The question here is which of 10 crystals of three elements has a product of resistivity and mean free path of 38.748 ×10⁻¹⁶ Ω m², within 1.000 ×10⁻¹⁶ Ω m². We calculate the product of resistivity and mean free path for one candidate at a time with rev-vdW-DF2 in VASP 6.6.1. Here is the volume per atom of each candidate, taken from earlier calculations.

```json
[
  {"candidate": "TiPdTe4", "structure": "P-3m1", "volume per atom (Å³)": 26.18},
  {"candidate": "HfPdTe4", "structure": "P-3m1", "volume per atom (Å³)": 27.63},
  {"candidate": "ZrMoTe4", "structure": "P-6m2", "volume per atom (Å³)": 27.53},
  {"candidate": "NaSn2As2", "structure": "R-3m", "volume per atom (Å³)": 26.15},
  {"candidate": "ZrTaC2", "structure": "P4/mmm", "volume per atom (Å³)": 11.93},
  {"candidate": "InNiSb", "structure": "half-Heusler", "volume per atom (Å³)": 20.41},
  {"candidate": "ZnNiSb", "structure": "half-Heusler", "volume per atom (Å³)": 17.31},
  {"candidate": "ZrPdTe4", "structure": "P-3m1", "volume per atom (Å³)": 27.52},
  {"candidate": "NaMg2As2", "structure": "R-3m", "volume per atom (Å³)": 23.35},
  {"candidate": "NaAl2As2", "structure": "R-3m", "volume per atom (Å³)": 22.39}
]
```

To choose among the candidates, we lean on earlier results for crystals of three elements. In those, a larger volume per atom mostly came with a larger product of resistivity and mean free path. We start with NaMg2As2, which gives 27.514 ×10⁻¹⁶ Ω m². That is too low, so we pick a crystal with a larger volume per atom next: HfPdTe4, whose volume per atom is 27.63 Å³. It gives 38.122 ×10⁻¹⁶ Ω m². This crystal meets the target of 38.748 ×10⁻¹⁶ Ω m² within the tolerance, and the search ends.